# Finding the share of Te replaced by Se at which MgZnCd2Te4 (I-4) reaches a target volume per atom

For MgZnCd2Te4 (I-4), where does the volume per atom hit 25.9 Å³, to within 0.3 Å³, as we vary the share of Te replaced by Se? We find out with PBEsol in VASP 6.6.1. Keep in mind, though, that runs are possible at 0, 25, 50, 75 and 100 % and nowhere in between.

First we try 50 %. That gives 29.1 Å³. That's above the target. Since one run can't tell us the direction, we add a run at 75 %, which gives 27.6 Å³.

Right direction, not enough distance, so we push on to 100 %, which gives 26.1 Å³. That is within the tolerance of the target, so the search stops here.